Matching a desired maximum gap near the Fermi level across aluminium-doped crystals that contain nitrogen

Among 8 aluminium-doped crystals that contain nitrogen, we searched for one with a maximum gap near the Fermi level of 1.0 eV, within 0.1 eV, calculating one candidate at a time with VASP 6.6.1 at the LDA level.

For each candidate, the table below gives the distance to the site's neighbours obtained in earlier calculations.

| candidate | crystal structure | defect | mean distance to neighbours (Å) |
|---|---|---|---|
| Ge3Sn3N8 | Pm | Al-doped, cell of 28 atoms | 1.85 |
| BN | – | Al-doped, sheet, cell of 32 atoms | 1.72 |
| ZnSiN2 | P3m1 | Al-doped, cell of 36 atoms | 1.86 |
| Sc3In2N5 | Immm | Al-doped, cell of 30 atoms | 2.14 |
| GaIn3N4 | Pm | Al-doped, cell of 32 atoms | 1.93 |
| Si3Ge3N8 | Pm | Al-doped, cell of 28 atoms | 1.82 |
| Zn4Si3GeN8 | P-4 | Al-doped, cell of 32 atoms | 1.91 |
| GaN | Cmc2_1 | Al-doped, +1.2% biaxial strain in the (11-20) plane, cell of 32 atoms | 1.90 |

Since earlier results for aluminium-doped crystals that contain nitrogen show that a larger distance to the site's neighbours mostly goes with a smaller maximum gap near the Fermi level, the candidates are chosen with this in mind.

1. For the first candidate, Al-doped Ge3Sn3N8, the calculation gives 1.3 eV.
2. As the result is too high, Al-doped ZnSiN2 was taken next because of its larger distance to the site's neighbours, 1.86 Å, and it gives 1.2 eV.
3. The value lies above the target, and the next candidate, Al-doped Zn4Si3GeN8, has a larger distance to the site's neighbours of 1.91 Å. It yields 3.1 eV.
4. For Al-doped Zn4Si3GeN8, the result moved away from the target rather than toward it, indicating that more than the distance to the site's neighbours is at play. Being too high, this led us to a candidate with a larger distance to the site's neighbours, namely Al-doped Sc3In2N5 (2.14 Å), for which the calculation gives 1.0 eV.

This crystal is therefore the one that was looked for, and the search ends after four runs.